## Finding the biaxial strain in the (001) plane that gives MnFeNi3Pd3 (P-4m2) a chosen density

The question is at which biaxial strain in the (001) plane the density of MnFeNi3Pd3 (P-4m2) reaches 9.875 g/cm³, within 0.020 g/cm³. Calculations with PBEsol in VASP answer it. Runs are available only at the following settings: -2, -1, 0, +1 and +2 %.

The search starts at 0 %. The value there is 10.043 g/cm³.

It is known that stretching a crystal usually lowers its density. The value reached so far is too high. The next run therefore uses +2 %. Its result is 9.884 g/cm³. This lies within the tolerance, and the search ends.